The aim was to find the biaxial strain in the (001) plane for which the volume per atom of PdPt2IrSi4 (Pm) equals 14.63 Å³ within 0.03 Å³. All runs used r2SCAN in VASP. Calculations are available only at the following settings: -1, 0, +1 and +2 %.

The search started at 0 % with a result of 14.78 Å³. Because stretching a crystal usually gives it more volume, a value that is too high indicates on which side the target lies. The next run was therefore made at -1 % and yielded 14.62 Å³. This agrees with the target of 14.63 Å³ within the tolerance, and the search ends after two runs. By interpolation, the setting that would give exactly 14.63 Å³ is estimated at about -0.94 %.